Out of 14 crystals of space group Cm, we want the one with a formation energy of −3.2543 eV/atom, give or take 0.1000 eV/atom. Each candidate gets its own r2SCAN run in VASP 6.6.1. The table below shows the mean nearest-neighbour distance for each candidate. We have these from earlier calculations.

```json
[
  {"candidate": "Ta3W3C5", "mean nearest-neighbour distance (Å)": 2.1632},
  {"candidate": "GeSn3Pb4", "mean nearest-neighbour distance (Å)": 2.8067},
  {"candidate": "ZrHfSi2O8", "mean nearest-neighbour distance (Å)": 1.7456},
  {"candidate": "ZrTi2VO8", "mean nearest-neighbour distance (Å)": 1.8627},
  {"candidate": "ZrHfGe2O8", "mean nearest-neighbour distance (Å)": 1.8388},
  {"candidate": "Si11Sn", "mean nearest-neighbour distance (Å)": 2.3571},
  {"candidate": "Al2GaPN2", "mean nearest-neighbour distance (Å)": 1.9810},
  {"candidate": "Ta5NbN3", "mean nearest-neighbour distance (Å)": 2.1491},
  {"candidate": "Ni3RhRu", "mean nearest-neighbour distance (Å)": 2.5099},
  {"candidate": "Pb6Te3Se2S", "mean nearest-neighbour distance (Å)": 3.0899},
  {"candidate": "Al4In2SbAs3P2", "mean nearest-neighbour distance (Å)": 2.4522},
  {"candidate": "TaNb3Sb2As2", "mean nearest-neighbour distance (Å)": 2.6629},
  {"candidate": "AlGa2InSb3As", "mean nearest-neighbour distance (Å)": 2.5903},
  {"candidate": "TaVMoO8", "mean nearest-neighbour distance (Å)": 1.7879}
]
```

In crystals of space group Cm, earlier results link the two. A larger mean nearest-neighbour distance mostly means a higher formation energy. We let that steer the choice. Let's begin with Ta3W3C5. We get −0.2933 eV/atom. Too high. So next we want a smaller mean nearest-neighbour distance. That's ZrHfSi2O8, at 1.7456 Å. It gives −3.2833 eV/atom. That matches −3.2543 eV/atom. This is the one. It took two runs.